**On the share of Ni replaced by Cu required for a chosen lattice parameter c in NiB (Cmcm)**

We determine the share of Ni replaced by Cu at which the lattice parameter c of NiB (Cmcm) reaches 2.9691 Å to within 0.0004 Å, using PET-OMat-S calculations in UPET 0.3.1. Runs are available exclusively at 0, 8.33, 12.5 and 25 %, and no intermediate settings were examined.

A first run is performed at 8.33 % and gives 2.9717 Å. With the result too high and only one point available, the trend cannot be inferred, so we also calculate at 25 %, obtaining 2.9651 Å. From a linear estimate through the last two points, the target should lie at roughly 14.9 %. At 12.5 %, the closest available setting, we obtain 2.9693 Å. The result agrees with 2.9691 Å to within the tolerance, so the search ends here, after three runs in total.

All calculations are summarised in the following table, in chronological order.

| share replaced (%) | c (Å) |
|---|---|
| 8.33 | 2.9717 |
| 25 | 2.9651 |
| 12.5 | 2.9693 |